Using MACE at the MACE-MPA-0 level, we search for the biaxial strain in the (110) plane at which the volume per atom of TiCo2Sn (Heusler) equals 14.35 Å³ within 0.03 Å³. Calculations could be carried out only at -1.5, 0, +1.5 and +3 %.

An initial calculation at 0 % yields 13.88 Å³. The current value is too low. As stretching a crystal usually gives it more volume, the appropriate next setting is +3 %, for which the calculation returned 14.34 Å³. With this result inside the tolerance, the search is complete after two runs in total.